To find a crystal among 9 films that contain strontium whose surface energy equals 0.396 J/m² within 0.030 J/m², we calculated the surface energy candidate by candidate using MACE-MPA-0 in MACE 0.3.16.

Earlier calculations provide the mean nearest-neighbour distance for each candidate, and these values are collected in the following table.

```
candidate       crystal structure    film  mean nearest-neighbour distance (Å)
Sr2RuMoO6(100)               I4/m  11.2 Å                               2.0780
SrMn2P2(11-20)              P-3m1   5.7 Å                               2.4243
Sr2CoReO6(100)               I4/m   8.4 Å                               1.9916
SrZrO2(11-20)                 R3m   3.6 Å                               2.1524
SrAuSi3(100)                 I4mm   8.8 Å                               2.6394
Sr3Hg2(100)                P4/mbm   9.1 Å                               3.3176
SrMgO2(001)                  Pnma   5.7 Å                               2.0346
BaSrBi(010)                  Imm2  10.4 Å                               3.4986
SrCu2Sb2(100)              P4/nmm   6.9 Å                               2.7663
```

Since earlier results for films that contain strontium show that a lower surface energy is mostly found where the mean nearest-neighbour distance is larger, the search was directed accordingly.

The search started with SrMn2P2(11-20), whose surface energy comes out as 1.036 J/m². The value exceeds the target, and we therefore selected BaSrBi(010), whose mean nearest-neighbour distance of 3.4986 Å is larger. Its calculation gives 0.317 J/m². Going by a linear estimate through the last two results, the target lies at a mean nearest-neighbour distance near 3.3806 Å. Among the remaining crystals, Sr3Hg2(100) is closest with 3.3176 Å, and it gives 0.422 J/m². This crystal is therefore the one sought, and the search ended after three runs.